We search for the biaxial strain in the (10-10) plane at which the volume per atom of SiC (R3m) reaches 10.57 Å³ within 0.02 Å³, using MEAM calculations in LAMMPS. The available settings are limited to -0.8, 0, +0.8 and +1.6 %.

A first run at 0 % gives a value of 10.35 Å³. The current value is too low. Since stretching a crystal usually gives it more volume, the next run uses +0.8 % and gives 10.47 Å³. A linear estimate from the last two runs places the target near +1.47 %. We run the closest available setting, +1.6 %, and obtain 10.58 Å³. The search therefore ends after three runs, since the result falls within the tolerance.

We summarize all of these runs in the table below, listed in the order in which they ran.

| strain (%) | volume per atom (Å³) |
|---|---|
| 0 | 10.35 |
| 0.8 | 10.47 |
| 1.6 | 10.58 |